**Finding the biaxial strain in the (001) plane that gives Co3Ni3Pt2 (P-4m2) a target volume per atom**

This search aims to find the biaxial strain in the (001) plane at which Co3Ni3Pt2 (P-4m2) attains a volume per atom of 11.76 Å³, to within 0.01 Å³, using EAM calculations in LAMMPS. Only the settings -2, -1, 0, +1 and +2 % were available for the calculations, and any answer must be drawn from them.

The first run, at 0 %, gives 11.65 Å³. The value so far was too low. Because stretching a crystal usually gives it more volume, the next run used +2 %, which gave 11.76 Å³. The result falls within the tolerance, which ends the search after two runs.